**Looking through crystals that contain molybdenum for a target density of states near the Fermi level**

Using r2SCAN in VASP 6.6.1, we search 15 crystals that contain molybdenum for one with a density of states near the Fermi level of 0.39 states/eV per atom, allowing a deviation of 0.02 states/eV per atom. Candidates are calculated one at a time. The structures used here come from an earlier relaxation with PBE, not with the method of the present calculations. For every candidate, the mean atomic mass is already known. It is given in the following table.

```
candidate              mean atomic mass (u)
PdMoGe (P-62m)                           92
KLiMoN2 (P-4m2)                          34
TaMo2 (Fmmm)                            124
W2Mo (Cmmm)                             155
Hf2TiMo (Heusler)                       125
Hf4MoN5 (R-3m)                           88
TaV2MoSe6 (R3)                           85
NiMoSi (half-Heusler)                    61
MoSiC2 (R3m)                             37
TaNbMoP3 (R3)                            77
CrMoC2 (R-3m)                            43
WMoS6 (P4mm)                             59
TiCo2Mo (Heusler)                        65
W3Mo (R-3m)                             162
Ta2NbMoP4 (Pm)                           84
```

Among crystals that contain molybdenum, earlier results suggest that the density of states near the Fermi level is mostly higher when the mean atomic mass is higher. The search makes use of this trend.

We begin with TaMo2. Its density of states near the Fermi level comes out as 0.50 states/eV per atom. The value lies above the target. We therefore choose a crystal with a lower mean atomic mass, namely Hf4MoN5 (88 u), which gives 0.40 states/eV per atom. That is close enough to 0.39 states/eV per atom, and the search among the crystals is complete.